Calculations with PET-OMAD-S in UPET determine the biaxial strain in the (0001) plane at which the strain normal to the plane of Si3GeO8 (P3) comes to 0.6 %, within 0.1 %. Settings other than -2.4, -1.2, +1.2 and +2.4 % are not available.

Starting at +1.2 % gives -0.3 %. With the value too low and given that a crystal that is stretched in a plane usually gets thinner across it, the next run uses -1.2 %. It gives 0.3 %. The last two runs, joined by a straight line, reach the target at about -2.4 %. The run at -2.4 %, the nearest setting, yields 0.6 %. The result is within the tolerance, so the search stops here, after three runs.